Dependence of the minimum optical phonon frequency of AlN (single layer) on biaxial strain in its plane

For AlN (single layer), the biaxial strain in its plane is sought at which the minimum optical phonon frequency equals 427.8 cm⁻¹, with a tolerance of 0.8 cm⁻¹. The values are obtained from calculations with rev-vdW-DF2 in VASP. Only the settings -1.6, -0.8, 0, +0.8 and +1.6 % are accessible to calculation.

The first run, at +1.6 %, gives 430.2 cm⁻¹.
At the limit of the range the value obtained was higher than required. The search therefore moves inward to +0.8 %, for which the calculation gives 426.0 cm⁻¹.
Between the neighbouring settings +0.8 % and +1.6 % the computed value passes through the target of 427.8 cm⁻¹, but neither calculation comes within the tolerance. The best available result is that of +0.8 %, at 426.0 cm⁻¹, while a linear estimate between the two places the target near +1.14 %.